The question is which of 10 crystals of three elements has a density of 4.70 g/cm³, to within 0.20 g/cm³. The density is calculated for one candidate at a time with PBE in the unnamed plane-wave code.

Below, for each candidate, is its mean atomic mass, which is known beforehand.

| candidate | structure | mean atomic mass (u) |
|---|---|---|
| Na2PtC2 | P-3m1 | 53.0 |
| Al3BAs4 | P-43m | 48.9 |
| Rb2HfI6 | Fm-3m | 123.4 |
| AgAu2Pd | F-43m | 152.1 |
| GaB5P6 | P31m | 25.8 |
| Ni7Si2Sn2 | P3m1 | 64.0 |
| Sc3GaO6 | R3 | 30.1 |
| Rb2ZrCl6 | Fm-3m | 52.8 |
| Ru2SiGe | P4/mmm | 75.7 |
| CoBiO3 | P4mm | 63.2 |

Among crystals of three elements, a higher mean atomic mass has mostly gone with a higher density in earlier results. The search uses this as a guide.

Starting with AgAu2Pd: 14.60 g/cm³.

Above target, hence a candidate with a lower mean atomic mass: Rb2ZrCl6, with 52.8 u, giving 2.75 g/cm³.

A straight line through the last two results puts the target at a mean atomic mass of about 69.1 u. Of those left, Ni7Si2Sn2 (64.0 u) is nearest, and it gives 7.92 g/cm³.

On a straight line through the last two results, the target would lie at a mean atomic mass of roughly 57.0 u. Among the remaining candidates Na2PtC2 comes closest, with 53.0 u. It gives 4.68 g/cm³.

This is the crystal we were looking for, so the search stops here.